## Pressure needed for a given lattice parameter b in Ta2Nb2VN5 (C2/m)

This search varies the pressure for Ta2Nb2VN5 (C2/m). The target is a lattice parameter b of 3.042 Å, give or take 0.002 Å. The calculations use PBEsol in VASP. Runs are possible only at 0, 3, 6 and 9 GPa.

The search begins with a run at 0 GPa, which gives 3.045 Å. The current value is too high. The next setting follows from physics, because pressure usually shortens the lattice parameters. We choose 6 GPa. It yields 3.030 Å.

Between 0 GPa and 6 GPa, the value must pass the target. A run at 3 GPa gives 3.037 Å. Between 0 GPa and 3 GPa the result passes the target of 3.042 Å. Still, neither setting comes within the tolerance. We report 0 GPa, with 3.045 Å, as the closest. The target would be reached at about 1.1 GPa on a straight line between them.